Target: a density of 10.253 g/cm³, within 0.200 g/cm³. Candidates: 12 crystals that contain hafnium. Method: PET-OMat-S in UPET, one candidate per run.

We already know the mean atomic mass of all candidates. The table shows it.

| candidate | structure | mean atomic mass (u) |
|---|---|---|
| HfVSi8C10 | Cm | 28.7 |
| Zr7HfC6N2 | C2/m | 57.3 |
| Zr2HfTiSi4 | Pm | 65.1 |
| HfMoSi | Ima2 | 100.8 |
| HfZn2 | cubic Laves | 103.1 |
| HfTiGa4 | Pmmm | 84.2 |
| SrHfO3 | cubic perovskite | 62.8 |
| HfTi3AlN3 | P-6m2 | 48.9 |
| Hf2RuN3 | I4/mmm | 83.3 |
| Zr2HfTiO8 | Pmm2 | 44.7 |
| ZrHfMo4N6 | R3 | 61.5 |
| Hf2TiN3 | Immm | 74.5 |

For crystals that contain hafnium, mean atomic mass and density mostly rise together in earlier results. A higher mean atomic mass therefore suggests a higher density.

For Zr7HfC6N2, the first candidate, the density is 7.454 g/cm³.

Below the target, the search moves to a higher mean atomic mass and takes HfTiGa4 (84.2 u). This gives 8.168 g/cm³.

Since the value is too low, we try HfZn2. Its mean atomic mass of 103.1 u is higher. The result is 10.360 g/cm³.

This is the crystal sought. In total, three runs were made.